## Biaxial strain in the (11-20) plane required for a given strain normal to the plane of IrTe2 (CdI2 type)

The aim is to find the biaxial strain in the (11-20) plane at which the strain normal to the plane of IrTe2 (CdI2 type) reaches 1.2 %, within 0.1 %. This is determined with r2SCAN+D3(BJ) calculations in VASP 6.6.1. Runs are available at -1.5, -0.75, +0.75 and +1.5 % and at no intermediate or further settings.

A first run at +1.5 % results in -1.2 %. It is known that a crystal that is stretched in a plane usually gets thinner across it. With the current value too low, this points to -0.75 % as the next setting. The run gave 0.6 %. A straight line through the last two runs reaches the target at about -1.50 %. The nearest available setting is -1.5 %, which gives 1.2 %. Since this is close enough to 1.2 %, the search is complete.